This section looks for a crystal among 13 crystals of two elements whose transverse speed of sound is 4.19 km/s, give or take 0.09 km/s. Candidates are calculated one by one with r2SCAN in the unnamed code. Below we list the mean atomic mass, which is already available for all candidates.

| candidate | mean atomic mass (u) |
|---|---|
| ReO3 (ReO3 type) | 58.55 |
| NbO2 (I4_1/amd) | 41.63 |
| CeS (rock salt) | 86.09 |
| Al3Cd (P-6m2) | 48.34 |
| TaRh3 (Cu3Au type) | 122.42 |
| Y2Se3 (Immm) | 82.95 |
| AlP (zinc blende) | 28.98 |
| FeSe2 (Pnnm) | 71.26 |
| Mg2Sn (antifluorite) | 55.77 |
| V2W (cubic Laves) | 95.24 |
| LuAg (CsCl type) | 141.42 |
| ZnTe (P6_222) | 96.49 |
| Co4W (I4/m) | 83.91 |

Looking at earlier results for crystals of two elements, a higher mean atomic mass usually comes with a lower transverse speed of sound. The search makes use of this. We begin with CeS, whose transverse speed of sound comes out as 2.99 km/s. With the result below the target, we try NbO2, whose mean atomic mass of 41.63 u is lower. Its result is 4.16 km/s. That makes it the crystal the search was after, and it ends after two runs.